Among 14 crystals of space group Cm, which one reaches a density of 9.02 g/cm³ within 0.20 g/cm³? PBEsol calculations in Quantum ESPRESSO test one candidate at a time.

The table lists the known mean atomic mass of every candidate.

| candidate | mean atomic mass (u) |
|---|---|
| ScAl3O6 | 22 |
| Mg6SbAs3 | 49 |
| TaWSi3Ge | 87 |
| Ge2TeS | 76 |
| Zn2MoSiO7 | 33 |
| Si5GeSn2 | 56 |
| WMoBiP3 | 97 |
| Li2MgSiSe3S | 42 |
| AlGa2P2N | 40 |
| Al2Se2S | 49 |
| Y4Sc2GaInN8 | 46 |
| Al5Ni2Cu2Rh | 48 |
| TaNbP2 | 84 |
| Ga7AsP6 | 53 |

Earlier results for crystals of space group Cm show that those with a higher mean atomic mass mostly have a higher density. This guides the choice among the candidates.

The search starts with ScAl3O6, which gives 3.82 g/cm³. The result is too low. A crystal with a higher mean atomic mass follows, Ge2TeS at 76 u, and gives 5.56 g/cm³. The value is too low. With a higher mean atomic mass of 97 u, WMoBiP3 is next and gives 9.68 g/cm³. The last two results, joined by a straight line, call for a mean atomic mass near 94 u. Among those left, TaWSi3Ge (87 u) is closest. It gives 10.16 g/cm³. The rule of thumb fails for TaWSi3Ge, whose result moved away from the target. The mean atomic mass does not settle the matter alone. Since the value lies above the target, TaNbP2 is chosen next for its lower mean atomic mass of 84 u. It yields 8.99 g/cm³. The result lies within the tolerance, so this crystal is the one sought. The search took five runs.